At what thickness of a hydrogen-capped film with (10-10) faces does the ionisation energy of SnC (wurtzite) come to 4.49 eV, within 0.01 eV? This is settled by calculations with PBEsol in VASP 6.6.1. Runs could be performed at 6.1, 9.2, 12.3 and 15.4 Å and at no other settings.

The initial run at 12.3 Å yields 4.44 eV. The value is too low, but one run cannot show the direction. A second run at 15.4 Å gives 4.41 eV. The last step went the wrong way, so the next run is at 9.2 Å, on the other side. It gives 4.49 eV. This lies within the tolerance, and the search ends after three runs.